### Finding the pressure that gives CsInSO (Pmm2) a set minimum direct gap

GPAW 26.7.0 calculations with PW91 guide the search. The target is a minimum direct gap of 0.642 eV for CsInSO (Pmm2), within 0.010 eV. We vary the pressure. PBE provides the relaxed structures. The calculations here start from them. The runs exist for 0, 1.5, 3 and 4.5 GPa, and for no other settings.

The first run, at 0 GPa, gives 0.477 eV. With the first run placed at the extreme end of the range and its result too low, the search could only move in one direction. 3 GPa was therefore tried next, giving 0.638 eV. This is close enough. We end the search here.